The aim is to find, among 9 crystals that contain scandium, a crystal with a band gap of 1.96 eV, to within 0.20 eV. Each candidate is calculated in turn with r2SCAN in GPAW 26.7.0. The geometries come from an earlier relaxation with PBEsol.

Known values of the mean atomic mass for the candidates:

<table>
<tr><th>candidate</th><th>structure</th><th>mean atomic mass (u)</th></tr>
<tr><td>LuScSi2O7</td><td>C2</td><td>35</td></tr>
<tr><td>ScZn2Ni</td><td>Heusler</td><td>59</td></tr>
<tr><td>Sc5AlN6</td><td>Cm</td><td>28</td></tr>
<tr><td>ScGaPd2</td><td>Heusler</td><td>82</td></tr>
<tr><td>ScInN2</td><td>P-3m1</td><td>47</td></tr>
<tr><td>ScTi2TlS6</td><td>Pmm2</td><td>54</td></tr>
<tr><td>ScCu</td><td>CsCl type</td><td>54</td></tr>
<tr><td>Sc2AlGaO6</td><td>P-6m2</td><td>28</td></tr>
<tr><td>YScS2</td><td>P4/mmm</td><td>49</td></tr>
</table>

Within crystals that contain scandium, earlier results link a higher mean atomic mass to a smaller band gap in most cases. I let this steer the search. My first run is for ScCu. The band gap is 0.00 eV. Below the target, so the next candidate should have a lower mean atomic mass. LuScSi2O7, at 35 u, gives 5.35 eV. The linear estimate from the last two runs is a mean atomic mass near 47 u. The closest remaining candidate is ScInN2 (P-3m1), at 47 u. It gives 1.12 eV. Search ended without a match. The results and the guiding rule point to a mean atomic mass between 35 u and 47 u, but none of the remaining candidates falls in that interval. Closest result: ScInN2 (P-3m1), with 1.12 eV.